**Searching crystals that contain oxygen for a wanted electronic permittivity**

Which of 11 crystals that contain oxygen has an electronic permittivity of 4.83, within 0.10? The electronic permittivity is calculated with LDA in VASP 6.6.1, one candidate at a time. Before these calculations, the structures had been relaxed with another method, r2SCAN.

From earlier calculations, the band gap is already known for each candidate:

| candidate | band gap (eV) |
|---|---|
| SiO2 (C222_1) | 5.5 |
| YCuO2 (R-3m) | 2.7 |
| MgHfO3 (R-3) | 4.9 |
| PbTiO3 (P4mm) | 1.7 |
| LaCuO2 (P6_3/mmc) | 2.4 |
| Si2SnO6 (C2) | 3.3 |
| BaPb3O4 (I4mm) | 1.9 |
| Th2SiGeO8 (I-4m2) | 4.3 |
| HfSnO4 (Pnc2) | 3.0 |
| Hf3SnO8 (Immm) | 2.6 |
| ScInW2O8 (P-3m1) | 3.3 |

The choice is guided by earlier results for crystals that contain oxygen, where a lower electronic permittivity is mostly found together with a larger band gap.

The first candidate is SiO2, with an electronic permittivity of 2.24.

Too low. A smaller band gap is needed, so HfSnO4 (3.0 eV) is next, giving 4.54.

A straight line through the last two results puts the target at a band gap of about 2.7 eV. Among the candidates left, YCuO2 comes nearest (2.7 eV), and it gives 4.93.

The search among the candidates therefore ends with this crystal, whose result lies within the tolerance.